**A search among films with (001) faces that contain oxygen for a crystal with a given band gap**

Among 11 films with (001) faces that contain oxygen, we seek one whose band gap equals 3.044 eV within 0.100 eV. The band gap is computed with PBEsol in Quantum ESPRESSO, for a single candidate per run.

Earlier calculations already give the mean nearest-neighbour distance for every candidate. These values are collected in the following table.

| candidate | crystal structure | film | mean nearest-neighbour distance (Å) |
|---|---|---|---|
| RuO2(001) | rutile | 4.6 Å | 1.864 |
| SbO2(001) | C2/c | 3.9 Å | 1.942 |
| LiNbO3(001) | C2/c | 9.8 Å | 1.861 |
| CdO(001) | rock salt | 9.4 Å | 2.344 |
| ZrTiO4(001) | C2/m | 12.9 Å | 1.896 |
| Mn2CoO3(001) | Immm | 4.5 Å | 2.084 |
| HfTiO4(001) | P2_1 | 10.1 Å | 1.962 |
| IrO2(001) | rutile | 9.5 Å | 1.923 |
| NaBrO3(001) | P2_13 | 10.0 Å | 1.820 |
| YCrO3(001) | Pnma | 7.8 Å | 1.987 |
| CaMoO4(001) | – | 8 Å, O at the surface | 1.872 |

Previous results for films with (001) faces that contain oxygen suggest a rule we can use here: a larger mean nearest-neighbour distance mostly comes with a smaller band gap. We pick candidates accordingly.

1. For CaMoO4(001), the first candidate, the band gap is 3.349 eV.
2. We are above the target and go to a larger mean nearest-neighbour distance: the calculation for ZrTiO4(001), with a mean nearest-neighbour distance of 1.896 Å, yields 3.046 eV.

That meets the target of 3.044 eV, so the search stops with this crystal.